Which biaxial strain in the (111) plane gives CeO2 (fluorite) a maximum zone-centre phonon frequency without LO shift of 429.29 cm⁻¹ within 0.40 cm⁻¹? Calculations with PBEsol in VASP answer this. Runs are restricted to 0, +0.5, +1 and +1.5 %, with no intermediate settings possible.

We start at 0 % and obtain 435.09 cm⁻¹. Since the first run, at the extreme setting, came out too high, the search can only move in one direction. +1 % comes next and gives 429.54 cm⁻¹. That matches the target of 429.29 cm⁻¹ within the tolerance, and the search stops here.